The target is a change in volume per atom of -1.80 % for ZnTe (zinc blende), within 0.10 %. We calculate with SevenNet-l3i5+D3(BJ) in SevenNet to locate the pressure that gives it. Runs are available at 0.5, 1, 1.5 and 2 GPa and at no other setting.

Our first run uses 2 GPa and returns -3.57 %. Because the first run sits at an extreme setting and falls short of the target, every remaining candidate lies on one side of it. The next run uses 1 GPa and yields -1.86 %. That meets the target of -1.80 % within the tolerance, and the search stops after two runs.